**InSb (wurtzite): thickness of a film with (10-10) faces required for a given electron affinity**

This search determined the thickness of a film with (10-10) faces at which the electron affinity of InSb (wurtzite) equalled 3.713 eV within 0.020 eV, using PW91 in GPAW. The crystal structures had been relaxed beforehand with PBEsol. At no setting other than 4, 8, 12 and 15.9 Å was a run possible.

The first run, at 12 Å, gave 3.777 eV. With the result too high and no direction yet known, the next run was placed at 8 Å. It gave 3.725 eV. This met the tolerance, and the search stopped after two runs.